Which pressure gives InSe (P6_3/mmc) a lattice parameter c of 16.94 Å, within 0.04 Å? Runs with HSE06+D3 in VASP 6.6.1 are carried out until this is settled. Only the settings 0, 0.5, 1 and 2 GPa can be used in the calculations.

The first run, at 0 GPa, gives 17.24 Å. The value obtained so far is too high. Since pressure usually shortens the lattice parameters, the next run uses 1 GPa, which gives 16.75 Å. The last two runs suggest, by a linear estimate, a setting of about 0.61 GPa. The closest one available is 0.5 GPa, and it yields 16.95 Å. With this value the target of 16.94 Å is met within the tolerance, and the search is finished.